At which share of Pd replaced by Pt does the maximum atomic spin moment of FePd3 (Pmmm) come to 3.179 μB, within 0.005 μB? The search answers this with PBE calculations in the unnamed code. Calculations are available only at 0, 33.3, 50, 83.3 and 100 %.

Run 1 is at 0 % and gives 3.239 μB. The first run used an extreme setting. Its value was too high. Only settings on one side remain. The next run uses 33.3 %. It gives 3.208 μB. A linear estimate gives about 64 %. The run is made at 50 %, as close as the settings allow. The result is 3.189 μB. The value moved toward the target but did not reach it. A run further on, at 100 %, gives 3.153 μB. The results at 50 % and 100 % bracket the target. A run at 83.3 % lies between them. It yields 3.162 μB. 50 % and 83.3 % are neighbouring settings. The target of 3.179 μB lies between their results. Neither result is within the tolerance. The closer one is 50 %, with 3.189 μB. A straight line between the two results reaches the target at about 62 %.